We search 12 crystals of space group Cm for a band gap of 3.17 eV, within 0.10 eV. Each candidate is calculated in turn with HSE06 in the unnamed code. The geometries used here come from a prior PBE relaxation. Known values of the mean atomic mass for all candidates:

```
candidate,mean atomic mass (u)
MnSnBi2O6,68.76
Ga3SbAsPN2,58.10
Sc2AlGaN4,30.33
MgZn3O4,35.56
ScGaO3,32.54
MgZn2O3,33.84
MgSn3O4,55.55
Ti2Nb3CrN6,42.54
ScAlGa2N4,33.43
Zn5CdO6,44.61
Tl3AsSe2S,125.44
MgZn4CdO6,41.19
```

For crystals of space group Cm, a higher mean atomic mass mostly goes with a smaller band gap. The choice of candidate follows this.

First candidate: MgZn3O4. Result: 2.96 eV. The value is below the target, so we pick a lower mean atomic mass. ScGaO3 has 32.54 u and gives 4.49 eV. The result exceeds the target. We move to MgZn2O3, with a higher mean atomic mass of 33.84 u, and get 3.11 eV. This meets the target of 3.17 eV. The search ends here.